### Which biaxial strain in the (0001) plane gives Al4GaAs4P (R3m) the right mean nearest-neighbour distance

So, for Al4GaAs4P (R3m): which biaxial strain in the (0001) plane brings its mean nearest-neighbour distance to 2.4387 Å, to within 0.0010 Å? We'll work it out with PET-OMat-S+D3(BJ), using UPET. We can only run it at -2, -1, 0, +1 and +2 %, so those are the settings to pick from.

At 0 %, the result is 2.4247 Å. So far the result is too low. The physics helps here: stretching a crystal usually moves its atoms apart. Following that, we pick +2 %, which comes out at 2.4383 Å. That lands inside the tolerance around the target of 2.4387 Å, so we stop.